Which of the 14 crystals that contain rubidium has an elastic constant C12 of 86 GPa, to within 3 GPa? Calculations with MACE-MPA-0 in MACE 0.3.16 answer this, taking one candidate at a time.

Earlier calculations give the following values of volume per atom for the candidates.

```
candidate           structure  volume per atom (Å³)
RbYHf2O6               P4/mmm                 13.86
RbOs2S6                 Fd-3m                 23.52
Rb2KCr2AgO8             P-3m1                 18.26
Rb4HfSe4                P-43m                 37.52
Rb5Sr2As3              I4/mmm                 39.46
RbMnCuN2                P-4m2                 16.59
RbGaSiO4                 P6_3                 16.20
RbScNiN2                P-4m2                 18.92
RbRu2BiO6              P4/mmm                 12.79
RbInS2                 I4/mcm                 28.91
RbAsO3       cubic perovskite                 12.12
CsRbAgAsCl6             F-43m                 29.41
RbScZnN2                P-4m2                 19.53
RbVCuN2                 P-4m2                 16.80
```

In earlier results for crystals that contain rubidium, the elastic constant C12 mostly falls as the volume per atom rises: a larger volume per atom goes with a lower elastic constant C12. The candidates are chosen accordingly.

CsRbAgAsCl6 is calculated first. Its elastic constant C12 is 19 GPa.

Since the value lies below the target, RbRu2BiO6 is chosen for its smaller volume per atom of 12.79 Å³. It yields 110 GPa.

From a straight line through the two latest results, the volume per atom sought is about 17.17 Å³, so RbVCuN2, whose volume per atom of 16.80 Å³ is nearest among those remaining, is calculated next. It gives 66 GPa.

A linear estimate gives about 14.98 Å³ for the volume per atom required. Among the candidates not yet calculated, RbYHf2O6 is closest at 13.86 Å³. Its result is 86 GPa.

With this result the crystal matches the target of 86 GPa within the tolerance, and the search stops.